A target density among crystals with the antifluorite structure

Among 8 crystals with the antifluorite structure, which one has a density of 5.324 g/cm³, within 0.300 g/cm³? We calculate the density one candidate at a time with PBE in VASP.

For every candidate the mean atomic mass is already known, and here it is:

```
candidate	mean atomic mass (u)
Cr2Cd	72.13
Ta2Mo	152.62
Cu2W	103.64
Cd2As	99.91
Ca2Zr	57.13
Hf2C	123.00
Ca2Ir	90.79
Fe2Ir	101.30
```

What guides the choice is a trend in earlier results for crystals with the antifluorite structure: where the mean atomic mass is higher, the density is mostly higher too.

1. The first candidate is Ca2Zr, with a density of 2.311 g/cm³.
2. Since that is too low, Ca2Ir, with a higher mean atomic mass of 90.79 u, is next. Result: 5.516 g/cm³.

With that result, close to 5.324 g/cm³, this crystal is the one the search was looking for.